The share of Ba replaced by Li at which Ba (bcc) reaches a given mean nearest-neighbour distance

We seek the share of Ba replaced by Li at which Ba (bcc) has a mean nearest-neighbour distance of 3.416 Å, to within 0.060 Å, and determine it with PET-OMAD-S calculations in UPET. Calculations are available only at the following settings: 0, 25, 50, 75 and 100 %.

Starting at 25 %, we find 3.954 Å. The value is too high. Since one run alone does not show which way to go, we make a second at 75 %, which gives 3.456 Å. With this result inside the tolerance, the search is complete. It took two runs.